**Finding the share of S replaced by O that gives Lu2S3 (R-3c) the wanted mean nearest-neighbour distance**

The question for this entry: at which share of S replaced by O does the mean nearest-neighbour distance of Lu2S3 (R-3c) reach 2.18 Å, within 0.01 Å? We answer it with r2SCAN calculations in the unnamed code. Calculations can be done at 0, 16.7, 66.7, 83.3 and 100 %, and at no other setting.

The first run, at 16.7 %, gives 2.46 Å.

Above target. To learn which way the value moves, we run at 83.3 % as well and obtain 2.20 Å.

We moved in the right direction, just not far enough. The next run is at 100 %, further on, and gives 2.18 Å.

That meets the target of 2.18 Å within the tolerance, so no further runs are needed.